This study addressed the strain along a shortest lattice vector under uniaxial stress required for an electron affinity of 5.55 eV in Sn2SeS3 (single layer), within 0.02 eV. The electron affinity was calculated with r2SCAN using GPAW 26.7.0. Only the settings 0, +1.5, +3 and +6 % were available for the calculations.

A first calculation was performed at 0 % and yielded 5.24 eV. With the first result too low at an end of the available range, all remaining candidates lay on a single side. +1.5 % was tried next and gave 5.29 eV. The last step went in the right direction but not far enough, so the next run was made further on, at +6 %. It gave 5.56 eV. The target of 5.55 eV was thus met within the tolerance, and no further runs were made. From interpolation between the runs, the exact target of 5.55 eV was estimated at about +5.83 %.